# Looking among crystals that contain tin for one with the wanted mean nearest-neighbour distance

Which of these 13 crystals that contain tin has a mean nearest-neighbour distance of 1.8633 Å, within 0.0100 Å? To find out, I calculate the mean nearest-neighbour distance for one candidate at a time with rigid-ion Morse in LAMMPS 22 Jul 2025. The table below gives the known mean atomic mass of each candidate.

```
candidate           mean atomic mass (u)
CaSnO3 (I4/mcm)                     41.4
Sr4Zr3SnO12 (P4/m)                  46.7
MgSnO3 (Cmcm)                       38.2
MgZnGeSnO6 (R3)                     37.7
Zn2SnO4 (Cmmm)                      44.8
Mg2GeSnO6 (Cm)                      33.6
SrSnO3 (Imma)                       50.9
TiSi2SnO8 (Pmmn)                    29.2
Sr2ZrSnO6 (P4mm)                    48.1
Ge3SnO8 (R-3)                       38.7
SiGe2SnO8 (Cmmm)                    35.0
Ba3Zr2SnO9 (P-3m1)                  57.1
Mg2ZrSnO6 (Fm-3m)                   35.5
```

In earlier results for crystals that contain tin, the ones with a higher mean atomic mass were mostly also the ones with a larger mean nearest-neighbour distance, and that guided the order of the search. I started with SrSnO3, which gave 2.1590 Å. The value is too high, so the next choice was SiGe2SnO8, whose mean atomic mass is lower at 35.0 u. It came out at 1.8835 Å. A linear estimate from the last two results points to a mean atomic mass of about 33.8 u. I took Mg2GeSnO6, the nearest of those left with 33.6 u, and got 1.8701 Å. That matches the target of 1.8633 Å within the tolerance, so this is the crystal I was looking for. It took three runs to find it.